## Search among crystals of three elements for a target maximum zone-centre phonon frequency without LO shift

Among 15 crystals of three elements, one with a maximum zone-centre phonon frequency without LO shift of 546 cm⁻¹, within 20 cm⁻¹, was sought. Each candidate was calculated in turn with r2SCAN in VASP.

The candidates, with their volume per atom from earlier calculations, were as follows.

```
candidate          volume per atom (Å³)
SnPbTe2 (Pmm2)                     34.1
K2NiO2 (I4/mmm)                    19.7
GaIn2As3 (I-4m2)                   26.5
Th2BiN2 (I4/mmm)                   23.4
CaCd3O4 (Pm-3m)                    13.3
RbYS2 (R-3m)                       27.4
Hf3TiO8 (Cmmm)                     10.3
In3SbP2 (I-4m2)                    28.6
GaAsS4 (I-4)                       24.1
Ga3Sb2As (Imm2)                    26.7
Al3As2N (I-4m2)                    17.7
MnPbO3 (P6_3/mmc)                  12.8
FeRu2Si (Heusler)                  12.7
Zr2SN2 (P-3m1)                     14.6
NbAlRu2 (Heusler)                  14.6
```

Previous results for crystals of three elements indicated that the maximum zone-centre phonon frequency without LO shift mostly fell as the volume per atom rose, those with a larger volume per atom having a lower maximum zone-centre phonon frequency without LO shift. The search followed this.

For K2NiO2, the first candidate, the maximum zone-centre phonon frequency without LO shift came out as 837 cm⁻¹. The result was too high. Next came In3SbP2, with a larger volume per atom of 28.6 Å³, which gave 306 cm⁻¹. A straight line through the last two results put the target at a volume per atom of about 24.6 Å³. Of the candidates left, GaAsS4 came nearest, at 24.1 Å³, and gave 411 cm⁻¹. The value was below the target. A smaller volume per atom was needed, and Th2BiN2, at 23.4 Å³, gave 551 cm⁻¹. This crystal met the target within the tolerance, so the search ended here.